# The share of In replaced by Ga at which ScIn3O6 (R3) has the wanted lattice parameter a

Goal: find the share of In replaced by Ga at which ScIn3O6 (R3) has a lattice parameter a of 5.47 Å (±0.02 Å). All runs used SevenNet-l3i5 in SevenNet. Runs are only available at 0, 33.3, 66.7 and 100 %.

A first run at 100 % gives 5.14 Å. The value from the first run, at the edge of the available settings, is too low. That leaves one direction only, and 66.7 % gives 5.28 Å. The last two runs, joined by a straight line, put the target near 22 %. The closest available, 33.3 %, gives 5.40 Å. A linear estimate from the last two runs points to about 14 %, so I ran the nearest setting, 0 %: 5.52 Å. There is no setting that hits 5.47 Å. It falls between the results of the adjacent settings 0 % and 33.3 %, both outside the tolerance. Closest: 0 %, with 5.52 Å. By linear interpolation the target corresponds to about 14 %.